A wanted lattice thermal conductivity at 300 K sought among crystals that contain cadmium

The search concerns 11 crystals that contain cadmium, of which one with a lattice thermal conductivity at 300 K of 1.5 W/(m K) (within 0.3 W/(m K)) is wanted. Each lattice thermal conductivity at 300 K is calculated separately with PBEsol in the unnamed code. The table below lists the transverse speed of sound of the candidates as known from earlier calculations.

<table>
<tr><th>candidate</th><th>structure</th><th>transverse speed of sound (km/s)</th></tr>
<tr><td>Cd5Se4S</td><td>R3m</td><td>1.695</td></tr>
<tr><td>CdS</td><td>zinc blende</td><td>1.905</td></tr>
<tr><td>Zn3CdTe2Se2</td><td>P3m1</td><td>1.901</td></tr>
<tr><td>Zn5Cd2S7</td><td>R3m</td><td>2.486</td></tr>
<tr><td>Cd4HgTe3Se2</td><td>R3m</td><td>1.508</td></tr>
<tr><td>Cd3HgTe2Se2</td><td>P3m1</td><td>1.474</td></tr>
<tr><td>MgCdSeS</td><td>Pmm2</td><td>1.997</td></tr>
<tr><td>Cd4Te2SeS</td><td>P3m1</td><td>1.595</td></tr>
<tr><td>CdSnAs2</td><td>I-42d</td><td>2.055</td></tr>
<tr><td>TlCd2AgSe4</td><td>I-42m</td><td>1.485</td></tr>
<tr><td>ZnCd4Te3Se2</td><td>R3m</td><td>1.661</td></tr>
</table>

Earlier results for crystals that contain cadmium indicate that a higher transverse speed of sound mostly comes with a higher lattice thermal conductivity at 300 K, and the candidates are chosen with this in mind. A lattice thermal conductivity at 300 K of 6.8 W/(m K) is obtained for the first candidate, Cd5Se4S. The result exceeds the target, and a candidate with a lower transverse speed of sound is therefore chosen, namely Cd3HgTe2Se2 (1.474 km/s). It yields 1.6 W/(m K). This crystal matches the target of 1.5 W/(m K), and the search is stopped.